The aim is a volume per atom of 9.881 Å³ for HfW3Mo2N6 (C2/m), within 0.030 Å³, by changing the biaxial strain in the (001) plane. Each setting was calculated with PBE, using Quantum ESPRESSO. One thing to be aware of is that the setting cannot be varied freely. Runs are possible at -3.6, -2.4, -1.2 and 0 % and at no other values.

A first run at 0 % gives 10.434 Å³. The current result is too high, and stretching a crystal usually gives it more volume. Putting those two together, the next setting to try was −2.4 %. It gave 10.069 Å³. The last two points, joined by a straight line, hit the target at about −3.6 %. The nearest setting to that is −3.6 %, which comes out at 9.893 Å³. This is close enough to the target of 9.881 Å³, and the search ends after three runs.